**Screening of crystals that contain aluminium for a target formation energy**

The task was to find which of 11 crystals that contain aluminium had a formation energy of -0.260 eV/atom, within 0.030 eV/atom. The formation energy was calculated with PBEsol in GPAW for one candidate at a time.

For each candidate, the volume per atom was known from earlier calculations. The values were as follows.

| candidate | volume per atom (Å³) |
|---|---|
| Al4Co (Ccce) | 16.25 |
| YAlInN3 (P4mm) | 12.03 |
| ZnAl2GeN4 (Pm) | 10.99 |
| ScAlAsP (Pmm2) | 24.09 |
| V2AlC (P6_3/mmc) | 11.79 |
| AlGa3Sb4 (P-43m) | 28.68 |
| AlGaCu2O4 (P-3m1) | 10.60 |
| Al2Ni2CuRu (P-4m2) | 14.76 |
| TiAl2W3C2 (P-6m2) | 13.13 |
| Al3BAs2P2 (Pmm2) | 19.25 |
| Al3As2P (Cm) | 22.11 |

Among crystals that contain aluminium, a larger volume per atom had mostly come with a higher formation energy in earlier results, so this trend was followed when picking candidates.

First, Al4Co was calculated, giving a formation energy of -0.064 eV/atom. The value was too high. The next candidate therefore had a smaller volume per atom: TiAl2W3C2, with 13.13 Å³, which gave -0.260 eV/atom. The result was within the tolerance, so this crystal was the one looked for.